Calculations with GPAW at the PBE level were carried out candidate by candidate to find which of 11 films that contain phosphorus has an electron affinity of 3.792 eV within 0.040 eV. Structural relaxation preceded these calculations and was done with PBEsol. The band gap of each candidate is known from earlier calculations and is listed in the following table.

| candidate | crystal structure | film | band gap (eV) |
|---|---|---|---|
| AlInAsP(010) | Pm | 18.4 Å | 0.992 |
| GaAlP2(11-20) | R3m | 7.7 Å | 1.334 |
| GaP(10-10) | wurtzite | 6.6 Å | 1.506 |
| Al2SbP(11-20) | R3m | 8.2 Å | 0.908 |
| Al6Sb3AsP2(010) | Cm | 12.4 Å | 0.625 |
| GaInAsP(010) | Cm | 10.2 Å | 0.955 |
| B3AsP2(110) | – | 10 Å, As at the surface | 0.533 |
| Al2GaAs2P(11-20) | P3m1 | 4.0 Å | 1.888 |
| Al4GaP5(100) | I-4 | 4.3 Å | 0.721 |
| AlGa2P2N(100) | Imm2 | 3.6 Å | 1.125 |
| Al3In2P5(100) | Imm2 | 6.0 Å | 0.523 |

For films that contain phosphorus, earlier results indicate that the electron affinity is mostly smaller where the band gap is larger. We use this to guide the choice.

We began with Al4GaP5(100), whose electron affinity comes out as 5.045 eV. With the result above the target, we turned to Al2GaAs2P(11-20), whose band gap of 1.888 eV is larger, and found 3.707 eV. Since the result falls short of the target, we moved to a smaller band gap and calculated GaP(10-10) (1.506 eV), obtaining 3.808 eV. This matches the target of 3.792 eV within the tolerance, so this crystal is the one in question.